For SiGe2SnO8 (Cmm2), the band gap should come to 1.304 eV, within 0.020 eV, and the task is to find the biaxial strain in the (001) plane that does this. Calculations are made with PBE in GPAW. The setup allows runs at -2, -1, 0, +1 and +2 %, with no settings in between or beyond these.

At 0 % the result is 1.397 eV. The value is too high, but one point does not show the direction. I try +1 % next, which gives 1.312 eV. That is close enough to the target of 1.304 eV, and the search stops after two runs.